Calculations in the unnamed plane-wave code with rVV10 are used here. They should find the pressure at which SiGe3C2 (P3m1) reaches a volume per atom of 15.988 Å³, within 0.020 Å³. Each run must use one of the listed settings. These are 0, 0.5, 1 and 2 GPa.

The search begins at 0 GPa, with a result of 16.122 Å³. We know that pressure lowers the volume per atom. The current value is too high. This points to 1 GPa as the next setting. The result is 15.862 Å³.

Draw a straight line through the last two results. It hits the target at about 0.52 GPa. We run the nearest setting, 0.5 GPa, and get 15.991 Å³. The result matches 15.988 Å³ within the tolerance. We stop here.